### A search among crystals that contain zinc for a prescribed density

Which of 12 crystals that contain zinc has a density of 6.5 g/cm³ (tolerance 0.2 g/cm³)? Candidates are evaluated sequentially with MACE-MPA-0 in MACE.

The mean atomic mass of each candidate is known beforehand and listed below.

\begin{tabular}{lrr}
\hline
candidate & structure & mean atomic mass (u) \\
\hline
LiZnFe2As2 & P4mm & 55.64 \\
Zn4GeS6 & Cc & 47.86 \\
LiZnGa2 & P2/m & 52.94 \\
Zn5BeO6 & P31m & 35.99 \\
ZnCdSn2Sb4 & Ama2 & 112.78 \\
ZnCdHgTe3 & Cm & 126.86 \\
ZnCoPt2O4 & P2/m & 72.31 \\
Zn3SeO2 & Imm2 & 51.18 \\
ZnPd5Se & P4/mmm & 96.64 \\
Zn2HgO3 & C2 & 63.22 \\
TiZn2 & P6\_3/mmc & 59.54 \\
Zn2GeSnO6 & Ima2 & 41.81 \\
\hline
\end{tabular}

Earlier results for crystals that contain zinc show that a higher mean atomic mass mostly accompanies a higher density. This trend guides the choice of candidates.

The search starts with Zn4GeS6: 3.8 g/cm³.

The value falls short of the target. ZnPd5Se, whose mean atomic mass is higher at 96.64 u, is calculated next. It gives 10.0 g/cm³.

A linear estimate in mean atomic mass gives about 69.10 u. The best match left is ZnCoPt2O4 (72.31 u), with 10.7 g/cm³.

The result for ZnCoPt2O4 moved away from the target, contrary to the rule of thumb, indicating that mean atomic mass is not the only factor. The next candidate, Zn3SeO2, has a lower mean atomic mass of 51.18 u, chosen because the last result was too high. Its result is 5.6 g/cm³.

Assuming a straight line through the last two results, the target lies at a mean atomic mass of about 54.91 u. LiZnFe2As2 (55.64 u) is closest and yields 6.4 g/cm³.

As this result lies within tolerance of the target value, this crystal is the one sought.